To find which of 10 crystals of space group P4/nmm that contain oxygen comes within 0.0500 eV/atom of a formation energy of −2.3496 eV/atom, I ran MACE-MPA-0 in MACE 0.3.16 for one candidate at a time. Previous calculations provide the volume per atom for all candidates, as follows:

```json
[
  {"candidate": "P2Te2O", "volume per atom (Å³)": 21.0},
  {"candidate": "LaSbSe2O", "volume per atom (Å³)": 24.3},
  {"candidate": "LaYH2O2", "volume per atom (Å³)": 14.0},
  {"candidate": "LaCuTeO", "volume per atom (Å³)": 20.5},
  {"candidate": "BaSrZrTiO6", "volume per atom (Å³)": 13.8},
  {"candidate": "ZrSO", "volume per atom (Å³)": 13.9},
  {"candidate": "LaNbAlPbO6", "volume per atom (Å³)": 12.6},
  {"candidate": "LaTiAlPbO6", "volume per atom (Å³)": 11.9},
  {"candidate": "LaCuSeO", "volume per atom (Å³)": 18.4},
  {"candidate": "LaCuSO", "volume per atom (Å³)": 17.1}
]
```

Earlier results for crystals of space group P4/nmm that contain oxygen point to a rule that holds for most of them: a larger volume per atom goes with a higher formation energy. The candidates were picked on that basis. LaCuSeO comes first. The calculation gives −2.0989 eV/atom. Above the target. LaCuSO has a smaller volume per atom, 17.1 Å³, and gives −2.1313 eV/atom. Since the value is too high, the next choice is LaYH2O2, whose volume per atom is smaller at 14.0 Å³. The result is −2.3557 eV/atom. So this crystal is the one that was wanted, and no further candidates need to be checked.